### Biaxial strain in the (001) plane needed for a chosen density in Sn (diamond)

The question is which biaxial strain in the (001) plane gives Sn (diamond) a density of 5.39 g/cm³, within 0.01 g/cm³. It was answered by calculations with PET-OMat-S in UPET. Bear in mind that we can only look at -1.5, -0.75, 0, +0.75 and +1.5 %, since those are the settings for which runs can be done here.

The first run, at 0 %, gives 5.35 g/cm³. The value so far is too low. Since stretching a crystal usually lowers its density, the next setting to try is -0.75 %, which gives 5.39 g/cm³. That is close enough to the target of 5.39 g/cm³, and the search ends.